A target formation energy among crystals of space group I-4m2

This search looks for a crystal with a formation energy of -1.25 eV/atom, within 0.05 eV/atom, among 11 crystals of space group I-4m2. The formation energy is calculated with r2SCAN in VASP 6.6.1, one candidate at a time.

Earlier calculations provide the starting data. The table lists the mean nearest-neighbour distance for each candidate.

| candidate | mean nearest-neighbour distance (Å) |
|---|---|
| Th2SiGeO8 | 1.81 |
| Al3As2N | 2.21 |
| Ga2GeS4 | 2.38 |
| GaIn2SbAs2 | 2.61 |
| SrEuSi4 | 2.59 |
| SnBi2Te4 | 3.14 |
| GeSb2Te2Se2 | 2.88 |
| InSi | 2.77 |
| ZnCd2Te2Se | 2.67 |
| ZnCd2SeS2 | 2.47 |
| ZrBN2Cl | 1.79 |

Earlier results cover crystals of space group I-4m2. They show that a larger mean nearest-neighbour distance mostly comes with a higher formation energy. The workflow uses this to pick candidates.

SnBi2Te4 is calculated first. It gives -0.15 eV/atom.

The result lies above the target. The search moves to a smaller mean nearest-neighbour distance. The next candidate is GaIn2SbAs2, with 2.61 Å. It yields -0.31 eV/atom.

The value is too high. Al3As2N is calculated next, because its mean nearest-neighbour distance of 2.21 Å is smaller. The result is -0.65 eV/atom.

The target is lower than this result. The next choice is Th2SiGeO8, whose mean nearest-neighbour distance is smaller, at 1.81 Å. It gives -3.37 eV/atom.

The search is complete, and it did not find the wanted crystal. Its mean nearest-neighbour distance should fall between 1.81 Å and 2.21 Å, given the results and the rule used to choose candidates. No remaining candidate falls there. The closest result, -0.65 eV/atom, belongs to Al3As2N. This took four runs in all.